### Adjusting the biaxial strain in the (010) plane to obtain a given minimum direct gap in ZrHfO4 (Pc)

The aim here is to find the biaxial strain in the (010) plane that gives ZrHfO4 (Pc) a minimum direct gap of 4.05 eV within 0.01 eV. All calculations were done with PBE in CP2K 2026.2. Only 0, +0.75, +1.5 and +2.25 % can be used as settings.

A first run at 0 % results in 4.25 eV. First run: an extreme setting, and the value is too high. There is nothing further out in that direction, so the search moves the other way. +1.5 % gives 4.06 eV. This is within the tolerance of the target, so I stopped the search here.